Among 12 crystals that contain arsenic, a crystal is sought whose volume per atom equals 23.572 Å³ to within 0.700 Å³. Candidates are calculated one after the other with SevenNet-0 in SevenNet. The table below lists the candidates together with their mean atomic masses, which are already known.

```
candidate,structure,mean atomic mass (u)
Ga3SbAs2,I-4m2,80.1
Ga7As2P3N2,Cm,54.2
Rb2MoAsP,Immm,74.6
AlInSbAs,Pm,84.6
InAg5AsO6,P312,63.5
CaInAsSe,R3m,77.2
GaIn2As2P,P3m1,80.0
Al2SbAs,P-4m2,62.7
AlGa4SbAs4,R3m,72.7
GaIn3AsP3,Cm,72.8
TaAsO4,P-4m2,53.3
In4Sb2AsP,Pm,101.1
```

Among crystals that contain arsenic, a higher mean atomic mass has mostly gone with a larger volume per atom in earlier results, and the search makes use of this.

For CaInAsSe, the first candidate, the calculated volume per atom is 32.919 Å³. The result lies above the target. Moving to a lower mean atomic mass, the next candidate is Ga7As2P3N2, at 54.2 u, and it gives 18.885 Å³. A straight line through the last two results puts the target at a mean atomic mass of about 61.9 u. Of the remaining candidates, Al2SbAs comes nearest (62.7 u), and it gives 26.549 Å³. After three runs, no crystal satisfying the criterion has been found. The results obtained and the rule that directed the search indicate a mean atomic mass in the range from 54.2 u to 62.7 u for the wanted crystal. No candidate that has not yet been tried lies in this range. The nearest value recorded is 26.549 Å³, for Al2SbAs.